Screening crystals of space group P2/m for a target shear modulus

The task is to find a crystal with a shear modulus of 125.1 GPa among 12 crystals of space group P2/m. A result within 5.0 GPa counts. We run PET-OMat-S+D3(BJ) in UPET 0.3.1, one candidate at a time.

Earlier calculations give the mean nearest-neighbour distance of each candidate. They are listed below.

| candidate | mean nearest-neighbour distance (Å) |
|---|---|
| MgZnCl4 | 2.479 |
| YAl2InN4 | 2.136 |
| ScAgI4 | 2.899 |
| HfSnSe2S2 | 2.604 |
| CaCdBr4 | 2.828 |
| ZrHfSe4 | 2.672 |
| YSc2InN4 | 2.277 |
| CaYScTe2Se2 | 2.794 |
| ScAlIn2N4 | 2.183 |
| Sc3AlIn2N6 | 2.197 |
| ZrSnS4 | 2.557 |
| BiSbSe2S | 2.819 |

We can use a trend seen in crystals of space group P2/m. Those with a larger mean nearest-neighbour distance mostly have a lower shear modulus.

1. We begin with ZrHfSe4. Its calculated shear modulus is 28.9 GPa.
2. With the result below the target, the search moved to YAl2InN4, whose mean nearest-neighbour distance is smaller at 2.136 Å, and obtained 125.7 GPa.

This crystal is the one we were looking for.